Stillinger-Weber calculations in LAMMPS 22 Jul 2025 are used to find the pressure that gives Zn3Cd2SeS4 (R3m) a mean nearest-neighbour distance of 2.400 Å. A result within 0.001 Å counts as a match. The settings that can be computed are 0, 0.5, 1 and 1.5 GPa.

The search starts at 0.5 GPa. The result there is 2.404 Å.

A value that is too high calls for a change of setting. It is known that pressure usually brings the atoms closer together. This points to 1.5 GPa. With 1.5 GPa, the value is 2.395 Å.

A straight line through the last two runs reaches the target at about 0.94 GPa. The nearest available setting is 1 GPa. It gives 2.400 Å.

This is within the tolerance of the target. The search ends.